**Looking through crystals of space group C2 for a suitable formation energy**

The task is to find which of 11 crystals of space group C2 comes to a formation energy of -1.53 eV/atom, allowing 0.08 eV/atom. The candidates are calculated with PBEsol in GPAW 26.7.0, one at a time.

The following table gives the mean atomic mass of all candidates, which is known beforehand.

```
candidate	mean atomic mass (u)
TaInAs	124
AlGa3Ag4Te8	106
MgZn4CdO6	41
FeNi2Pd2Pt	97
KCrAs2S7	42
LiAgP2Te6	94
TiGe2O6	32
AlGa3Ru2	73
Si9Pb	46
Al2In2SbAs3	79
HfCdSi2O7	42
```

For crystals of space group C2, previous calculations suggest that a higher mean atomic mass usually goes together with a higher formation energy. The search made use of this trend.

1. The first calculation is for KCrAs2S7 and gives -0.38 eV/atom.
2. The value is too high. The next choice is therefore TiGe2O6, which has a lower mean atomic mass of 32 u, and its result is -2.08 eV/atom.
3. A linear estimate points to a mean atomic mass of about 35 u. Among the remaining crystals, MgZn4CdO6 is closest (41 u). For it, -1.57 eV/atom is found.

This matches the target of -1.53 eV/atom within the tolerance, so the search among the crystals ends here.